### Selecting films that contain magnesium by their band gap: a worked example

This search goes through 12 films that contain magnesium to find one with a band gap of 2.128 eV, within 0.100 eV. Candidates are calculated one by one with PBE, using VASP 6.6.1. The table below lists the mean nearest-neighbour distance for each candidate. These values come from earlier calculations.

\begin{tabular}{lrrr}
\hline
candidate & crystal structure & film & mean nearest-neighbour distance (Å) \\
\hline
BaMg2Sb2(10-11) & P-3m1 & 14.9 Å & 2.9710 \\
MgZnTe2(11-20) & P3m1 & 6.7 Å & 2.6687 \\
MgZnO2(100) & Pmn2\_1 & 8.3 Å & 1.9431 \\
CaMg3Cd2(110) & – & 8 Å, Ca at the surface & 2.9668 \\
MgZrO3(11-20) & R3c & 8.0 Å & 2.0083 \\
MgAg3(111) & Cu3Au type & 7.2 Å & 2.9353 \\
Mg4CdSe5(11-20) & R3m & 6.4 Å & 2.5491 \\
CaMg(11-20) & R-3m & 3.7 Å & 3.3693 \\
MgS(001) & rock salt & 13.1 Å & 2.5702 \\
Mg7Ni2O9(110) & – & 14 Å, Ni at the surface & 2.0674 \\
Mg2CdHgTe4(010) & Cm & 4.7 Å & 2.7632 \\
MgPtSb(110) & half-Heusler & 9.0 Å & 2.6574 \\
\hline
\end{tabular}

The choice is guided by earlier results for films that contain magnesium. In these, the crystals with a larger mean nearest-neighbour distance mostly have a smaller band gap.

First, CaMg(11-20) is calculated. The result is a band gap of 0.000 eV. This is too low, so the next candidate should have a smaller mean nearest-neighbour distance. We take MgZnTe2(11-20), whose mean nearest-neighbour distance is 2.6687 Å. It gives 2.285 eV. Linear estimate: a mean nearest-neighbour distance of about 2.7168 Å. Nearest candidate left: Mg2CdHgTe4(010), with 2.7632 Å. Result: 2.069 eV. This result is within the tolerance, so this is the crystal being sought.